Which thickness of a film with (10-10) faces brings the electron affinity of CdSe (wurtzite) to 4.40 eV, within 0.04 eV? Calculations with WC in GPAW can answer this. The geometries used here come from an earlier relaxation with r2SCAN. The available settings are limited to 3.8, 7.6, 11.4 and 15.2 Å, so the answer has to be taken from among these.

At 11.4 Å, the calculation gives 4.59 eV.

Too high, but with only one run the direction is unknown. A run at 15.2 Å gave 4.72 eV.

The direction was wrong, so I tried 7.6 Å on the other side instead, which gave 4.42 eV.

This agrees with 4.40 eV within the tolerance, so no further runs are needed.